This report covers a search for the biaxial strain in the (100) plane that gives AuSi2N3 (Cmc2_1) a volume per atom of 10.92 Å³ within 0.03 Å³, based on r2SCAN calculations in VASP 6.6.1. Only -1.2, 0, +1.2 and +2.4 % are available as settings for the runs.

The initial calculation is made at +1.2 % and returns 11.30 Å³. Status: the value is too high. It is known that stretching a crystal usually gives it more volume. Setting 0 % lies on the side this indicates, and its result is 11.11 Å³. Fitting a straight line to the last two results puts the target near −1.2 %. A run at −1.2 %, the nearest available setting, yields 10.92 Å³. This agrees with the target within tolerance, which ends the search.